At which strain along [001] under uniaxial stress does the elastic constant C13 of SiGe3 (P-4m2) reach 48.3 GPa, within 0.6 GPa? Calculations with PBEsol in Quantum ESPRESSO answer this. We can run the calculation at 0, +1.5, +3 and +4.5 % only.

The first run is at +3 %. It gives 40.1 GPa. This is too low. One run does not show which way to go. So a second run is made at 0 %. It gives 48.5 GPa. This meets the target 48.3 GPa. No further runs are needed. Between the runs, the value would be exactly 48.3 GPa at about +0.07 %.